Which biaxial strain in the (0001) plane brings the volume per atom of InAgO2 (R-3m) to 14.47 Å³, within 0.02 Å³? Calculations with PBEsol, carried out in Quantum ESPRESSO, settle this. Only the settings -1, -0.5, 0, +0.5 and +1 % can be computed.

The search starts at 0 %, where the value is 14.57 Å³. At this stage the value is too high. Because stretching a crystal usually gives it more volume, the search moves to -1 %. The result is 14.36 Å³.

A linear estimate from the last two runs puts the target near -0.48 %. We run at -0.5 %, the closest available setting, and obtain 14.47 Å³. The tolerance is satisfied. The search therefore ends.